## Searching crystals of space group I4/mmm for a target volume per atom

This search goes through 11 crystals of space group I4/mmm one at a time, calculating the volume per atom with PBEsol in VASP 6.6.1, until one reaches 9.56 Å³ within 0.60 Å³.

The mean atomic mass is already known for each candidate:

| candidate | mean atomic mass (u) |
|---|---|
| Ti | 48 |
| TiB3 | 20 |
| SrC2 | 37 |
| Mg3Te | 50 |
| Mo | 96 |
| PtSb2 | 146 |
| Be3Pd | 33 |
| B | 11 |
| CuO | 40 |
| CaPd2Ge2 | 80 |
| TlPd3 | 131 |

Going by earlier results for crystals of space group I4/mmm, candidates with a higher mean atomic mass should mostly have a larger volume per atom, so the choice is made on that basis.

Starting with PtSb2, we obtain 22.11 Å³. That is too high, so next is a crystal with a lower mean atomic mass: Mg3Te, at 50 u. It gives 23.37 Å³. The rule of thumb fails for Mg3Te, whose result moved away from the target. Clearly the mean atomic mass is not the whole story, and the search continues. To bring the value down, a crystal with a lower mean atomic mass is needed. B, with a mean atomic mass of 11 u, gives 5.83 Å³. Linearly, the target should lie at a mean atomic mass of about 19 u. The nearest remaining crystal is TiB3 (20 u), which gives 8.19 Å³. A straight line through the last two results puts the target at a mean atomic mass of about 25 u. Of those left, Be3Pd comes nearest (33 u), and it gives 9.71 Å³. This is the crystal sought, so the search ends here.